The aim is to find, among 9 crystals of space group P4mm that contain palladium, a crystal with a shear modulus of 55.8 GPa, to within 1.0 GPa. Each candidate is calculated in turn with PET-MAD-S 1.6 in UPET.

Earlier calculations give the volume per atom of each candidate:

\begin{tabular}{lr}
\hline
candidate & volume per atom (Å³) \\
\hline
BaPd2SbP & 23.5 \\
La2Pd3IrSi4 & 18.2 \\
La2Ga4Pd3Ir & 19.4 \\
Ag3Au2Pd3 & 16.5 \\
V3ZnCu3Pd & 12.9 \\
BaPd2TeC & 21.4 \\
MgV3Cu3Pd & 13.6 \\
BaPd2GeP & 20.3 \\
YPd3Ge & 18.5 \\
\hline
\end{tabular}

Guide for the choice: in earlier results for crystals of space group P4mm that contain palladium, crystals with a larger volume per atom have mostly had a lower shear modulus.

The search begins with YPd3Ge, with a shear modulus of 37.8 GPa. Below the target, so the next candidate should have a smaller volume per atom. MgV3Cu3Pd, at 13.6 Å³, gives 47.4 GPa. The result is below the target. Next is V3ZnCu3Pd, whose volume per atom is smaller at 12.9 Å³. It gives 58.6 GPa. After three runs, I find no untried candidate with a volume per atom between 12.9 Å³ and 13.6 Å³, which is the range where the results so far and the search rule place the wanted crystal. The closest result was that of V3ZnCu3Pd, at 58.6 GPa.